**Picking one of the crystals of space group C2/m by its maximum zone-centre phonon frequency without LO shift**

Out of 10 crystals of space group C2/m, which has a maximum zone-centre phonon frequency without LO shift of 396.9 cm⁻¹, within 10.0 cm⁻¹? I computed candidates one after another with rVV10 in the unnamed code. For all candidates the mean atomic mass is known already:

| candidate | mean atomic mass (u) |
|---|---|
| SbAsTe3 | 115.90 |
| C11F7 | 14.73 |
| GaSe | 74.35 |
| Nb2Sn3S10 | 57.50 |
| AsS2 | 46.35 |
| Zr2TiTe6 | 110.66 |
| As2Te3 | 106.53 |
| GeSnBi4S8 | 91.70 |
| FePS3 | 36.60 |
| Nb2PdSe2S4 | 64.27 |

The choice uses a trend from earlier results for crystals of space group C2/m: where the mean atomic mass is higher, the maximum zone-centre phonon frequency without LO shift is mostly lower. First candidate As2Te3, result 180.7 cm⁻¹. As the value fell short of the target, GeSnBi4S8, whose mean atomic mass is lower at 91.70 u, was calculated next and gave 251.4 cm⁻¹. Joining the last two results by a straight line, the target falls at a mean atomic mass of about 61.18 u. Next is Nb2PdSe2S4, at 64.27 u: 357.1 cm⁻¹. By a linear estimate the target needs a mean atomic mass of about 53.94 u. I ran Nb2Sn3S10 (57.50 u), the nearest remaining, and got 393.3 cm⁻¹. So this one matches 396.9 cm⁻¹, and the search ends here.